Among 11 sheets that contain selenium, we seek one with an electron affinity of 5.273 eV within 0.050 eV. The electron affinity is calculated for one candidate at a time with PBEsol+D3(BJ) in GPAW. Prior to these calculations, all structures had been relaxed using r2SCAN+D3(BJ).

For each candidate, the band gap has been determined in earlier calculations. These values are collected below.

| candidate | form | band gap (eV) |
|---|---|---|
| InSe | single layer | 1.5 |
| In2SeS | 2 layers | 1.2 |
| As2Se3 | 2 layers | 0.6 |
| Sb2Te2Se | single layer | 0.6 |
| BiSb3Se6 | single layer | 0.6 |
| SnSe2 | 2 layers | 0.7 |
| GaSe | 3 layers | 1.3 |
| Sn3Se2S4 | 2 layers | 0.9 |
| AlSe | 4 layers | 1.2 |
| Bi2Se3 | 3 layers | 0.5 |
| Ga3InSe4 | 2 layers | 1.3 |

The choice of the next candidate is informed by earlier results for sheets that contain selenium, in which the electron affinity tends to be smaller where the band gap is larger.

The search starts with In2SeS, which gives 4.674 eV. With the result too low, SnSe2 is selected for its smaller band gap (0.7 eV). Its calculated value is 5.338 eV. The result being too high, the search proceeds to Sn3Se2S4, whose band gap of 0.9 eV is larger. It returns 5.278 eV. Its result meets the target of 5.273 eV, so this is the crystal that was looked for.